### Screening films that contain strontium for a target ionisation energy

Target: an ionisation energy of 3.3 eV, within 0.1 eV, among 8 films that contain strontium. Each candidate is calculated in turn using LDA in SIESTA. All structures were relaxed with PBEsol before these calculations. Earlier calculations supply the band gap for the candidates, tabulated here.

```
candidate         crystal structure    film  band gap (eV)
Sr2ZrHfN4(010)                 C2/m   8.3 Å           0.34
SrNiO2(001)                    Cmcm   7.4 Å           0.15
Sr2MgWO6(100)                  I4/m   8.3 Å           1.68
Sr2ScVO6(100)                  I4/m   5.5 Å           2.04
SrHfO3(100)                    Pnma  11.5 Å           3.78
BaSrZnAs2(11-20)               P3m1   6.6 Å           0.97
BaSrCuO3(010)                  Imm2   8.1 Å           0.60
Sr2ZrHfO6(100)                 I4/m  11.5 Å           3.78
```

Among films that contain strontium, a larger band gap has mostly gone with a higher ionisation energy in earlier results. The choice follows this. The search starts with Sr2MgWO6(100), which gives 5.4 eV. Too high, so the search moves to a smaller band gap and takes SrNiO2(001), with 0.15 eV. The result is 3.2 eV. The search ends with this crystal, which meets the target after two runs.